The task was to find the biaxial strain in the (110) plane at which the volume per atom of WMoO6 (P4mm) reached 15.1 Å³, within 0.1 Å³. This was determined with CHGNet 0.3.0 calculations in the chgnet package. Only the settings -1.2, 0, +1.2 and +2.4 % were available for runs.

The starting point was +1.2 %. The result was 14.8 Å³.
The last result was too low. The next setting, +2.4 %, was chosen on the side indicated by the fact that stretching a crystal usually gives it more volume. It gave 15.1 Å³.
The tolerance was met, and the search ended here.